Calculations with PBEsol in CP2K determine the pressure at which the mean nearest-neighbour distance of Ge2Sn4Te3Se3 (P2/m) comes to 2.91 Å, within 0.01 Å. Runs are available only at 0, 1, 2 and 4 GPa.

At 0 GPa, the first result is 2.98 Å. It is known that pressure usually brings the atoms closer together. The value so far being too high, 2 GPa was chosen next and gave 2.94 Å. By a straight line through the two latest values, the target lies at about 3.5 GPa. At 4 GPa, the nearest setting, the result is 2.91 Å. This is within the tolerance. The search ends after three runs.